Goal: find, among 15 crystals that contain cobalt, a crystal whose minimum optical phonon frequency is 145.20 cm⁻¹ give or take 6.00 cm⁻¹. Method: PBEsol, code: unnamed code, one crystal per run. From earlier calculations we already know the volume per atom of every candidate. Here they are:

```
candidate	volume per atom (Å³)
CoNi4Si10 (Immm)	12.8
Al4Co2CuRu (I4/mmm)	12.1
Co2NiRuSi8 (Pmmm)	13.2
CoNiW2 (Pmmm)	12.8
Nb5Co4W (P4/mmm)	14.3
CoPt7 (Fm-3m)	14.6
Al5Co (P2/m)	14.3
Al3CoNiRu (P3m1)	12.1
Co5B2 (C2/c)	8.9
Nb2Co3Mo (R-3m)	13.3
Al3CoCu (P3m1)	13.8
ZnCo (P6/mmm)	13.8
MnFe2Co (P4mm)	10.9
ThCo2Si2 (I4/mmm)	15.2
CoNiCuMo (I-4m2)	11.6
```

For crystals that contain cobalt, earlier results show a minimum optical phonon frequency that is mostly lower where the volume per atom is larger. We let this guide which candidate to try. We start with Co2NiRuSi8, which gives 109.23 cm⁻¹. The result is below the target. We move to a smaller volume per atom and pick Al4Co2CuRu (12.1 Å³), which gives 148.11 cm⁻¹. The result lies within the tolerance, so this crystal is the one we wanted.